The band gap of ZnS (wurtzite) as a function of thickness of a film with (11-20) faces

For ZnS (wurtzite) I wanted the thickness of a film with (11-20) faces at which the band gap reaches 2.79 eV, within 0.01 eV. I searched for it with PBEsol calculations in GPAW. Runs can be done at 5.7, 7.6, 9.5 and 11.3 Å and at no other setting.

At 7.6 Å, the first run gave 2.72 eV.

The result lies below the target, but one run says nothing about the direction, so I added a run at 5.7 Å. That gave 2.79 eV.

Since this lies within the tolerance, no further runs were needed. The search took two runs in total.